At which pressure does the volume per atom of Cd2PbTe2Se (Imm2) reach 34.382 Å³, within 0.300 Å³? r2SCAN calculations in VASP are used to find out. Runs are available only at 0, 2, 4 and 6 GPa.

The search starts at 0 GPa, where the value is 36.779 Å³. Because pressure lowers the volume per atom, a value that is too high calls for a move toward 4 GPa. That run gives 33.679 Å³. The target falls between 0 GPa and 4 GPa. A run at 2 GPa gives 35.063 Å³. The available settings do not reach 34.382 Å³ within the tolerance. It lies between the results for 2 GPa and 4 GPa, which are neighbours. 2 GPa is nearest, with 35.063 Å³. By linear interpolation, the target corresponds to about 3.0 GPa.